We want the biaxial strain in the (010) plane at which Sn4TeSe3 (Cmmm) has a volume per atom of 29.1 Å³, to within 0.1 Å³, and we find it with r2SCAN calculations in VASP 6.6.1. The choice is limited to the settings that can actually be calculated, namely -2.4, -1.2, 0, +1.2 and +2.4 %.

We start at 0 % and get 28.5 Å³.

The value so far is too low. Since stretching a crystal usually gives it more volume, the next setting to try is +1.2 %, which gives 29.1 Å³. That is within the tolerance, so the search ends here after two runs.